For Si9GeC2 (Pm), the aim is a mean nearest-neighbour distance of 2.090 Å within 0.001 Å. The strain along [100] under uniaxial stress is varied, and each setting is calculated with PET-OMAD-S in UPET 0.3.1. The available settings for this search are -1, 0, +1 and +2 %, so the answer has to be taken from these alone.

Starting at +2 %, we obtain 2.092 Å.

Because stretching a crystal usually moves its atoms apart, a result that is too high tells us which side of the range to try next. We therefore choose 0 % and obtain 2.087 Å.

Drawing a straight line through the two most recent points gives roughly +1.2 % for the target. The closest setting we can use is +1 %, and it yields 2.090 Å.

Since this matches the target of 2.090 Å within the tolerance, no further runs are needed.